Tuning the minimum direct gap of SiO2 (P3_221) through the thickness of a film with (0001) faces

The aim of this part of the work was to locate the thickness of a film with (0001) faces for which the minimum direct gap of SiO2 (P3_221) equals 5.536 eV within a tolerance of 0.010 eV. The calculations were carried out with HSE06@PBE in GPAW 26.7.0. All calculations were performed on structures that had previously been relaxed with PBE. Since runs are possible only at 5.5, 7.4, 9.2 and 11 Å, the answer is restricted to these values.

An initial calculation at 7.4 Å yields 5.437 eV. As this falls short of the target and the direction of the dependence was not yet known, we made a second run at 5.5 Å and obtained 5.391 eV. Since the change went the wrong way, the following run was placed on the opposite side, at 9.2 Å. It gives 5.537 eV. This is close enough to the target of 5.536 eV to fall within the tolerance, which ended the search.